### Search among crystals of space group P4/mmm that contain bismuth for a given Young's modulus

Which of the 9 crystals of space group P4/mmm that contain bismuth reaches a Young's modulus of 24.62 GPa, within 3.00 GPa? To answer this, PET-OMAD-S calculations in UPET are run for one candidate at a time.

Listed below is the mean nearest-neighbour distance of every candidate, as obtained in earlier calculations.

| candidate | mean nearest-neighbour distance (Å) |
|---|---|
| PbBi | 3.4890 |
| Sc2BiSb | 2.9329 |
| LuBi2BrO4 | 2.3864 |
| LuBi2IO4 | 2.4101 |
| Y2BiAs | 3.0044 |
| Ba2CaBiN | 2.8192 |
| CaSnBi2 | 3.4050 |
| LuBi2ClO4 | 2.3724 |
| NaBi | 3.3876 |

For crystals of space group P4/mmm that contain bismuth, earlier results point to a link: a larger mean nearest-neighbour distance usually comes with a lower Young's modulus. The search uses this as a guide.

The first candidate is LuBi2IO4, with a Young's modulus of 100.68 GPa. The value lies above the target, so the search turns to a larger mean nearest-neighbour distance and takes CaSnBi2, at 3.4050 Å. This gives 37.92 GPa. With the result too high, PbBi is chosen for its larger mean nearest-neighbour distance of 3.4890 Å. It yields 26.40 GPa. Thus the crystal being looked for is found after three runs.